Among 8 crystals of space group I-42d, one with a formation energy of -0.279 eV/atom is sought. The tolerance is 0.020 eV/atom. Candidates are calculated one after the other with PBEsol in ABINIT 10.8.3.

Each candidate already has a calculated volume per atom. The values are as follows.

```
candidate  volume per atom (Å³)
SnSe2                     30.14
GaAlAs2                   22.77
GaAgTe2                   30.01
TiSe2                     26.94
GaAlP2                    20.30
SiO2                      15.22
MgGeP2                    21.98
GaAlSb2                   28.88
```

Earlier results cover crystals of space group I-42d. In them, a higher formation energy usually accompanies a larger volume per atom. That trend guides which candidate comes next.

A first calculation for GaAlP2 gives -0.489 eV/atom. The result is too low. Next comes MgGeP2, with a larger volume per atom of 21.98 Å³. Its value is -0.295 eV/atom. It matches the target of -0.279 eV/atom. The search stops after two runs.